The question is at which pressure the mean nearest-neighbour distance of KNa2CuO2 (I4mm) comes to 2.0643 Å to within 0.0030 Å. It is answered by calculations with LDA in GPAW 26.7.0. Only the settings 0, 4, 8 and 12 GPa are available for the calculations.

The first run is made at 0 GPa and gives 2.0750 Å. At this stage the result is too high, and pressure usually brings the atoms closer together. Setting 8 GPa is therefore run next. It gives 2.0359 Å. The last two runs, joined by a straight line, place the target at about 2.2 GPa. At 4 GPa, the nearest setting available, the result is 2.0642 Å. The result agrees with the target of 2.0643 Å to within the tolerance, so the search is complete after three runs.

All calculations performed are summarised in the following table, in chronological order.

```
pressure (GPa)  mean nearest-neighbour distance (Å)
0                                            2.0750
8                                            2.0359
4                                            2.0642
```